### Selecting from crystals of space group Cm by minimum direct gap

I wanted to find which of 11 crystals of space group Cm has a minimum direct gap of 0.68 eV, within 0.04 eV, calculating the minimum direct gap for one candidate at a time with rSCAN in VASP. I took the structures from an earlier relaxation at the PBEsol level. I list the candidates with their mean atomic mass, which was available before the search.

| candidate | mean atomic mass (u) |
|---|---|
| AlIn5Sb6 | 111.0 |
| AlIn3N4 | 53.4 |
| AlGa2P2N | 40.4 |
| AlGa5Sb6 | 92.2 |
| ZnCd3Se4 | 89.8 |
| ScIn2BN4 | 42.7 |
| Ga5InSb6 | 99.5 |
| Al2Ga5InSb8 | 93.2 |
| AlGa2SbP2 | 58.4 |
| AlIn3As4 | 83.9 |
| SnPbTeSe | 133.1 |

Among crystals of space group Cm, earlier results indicate that a higher mean atomic mass usually comes with a smaller minimum direct gap. This tells me which candidate to try.

Starting candidate: AlGa2SbP2, result 1.13 eV. To bring the value down, I picked Al2Ga5InSb8, with a higher mean atomic mass (93.2 u), and got 0.26 eV. By a linear estimate from the last two results, the target corresponds to a mean atomic mass near 76.4 u. The closest candidate left is AlIn3As4, at 83.9 u. It gave 0.65 eV. This crystal is the one I was looking for.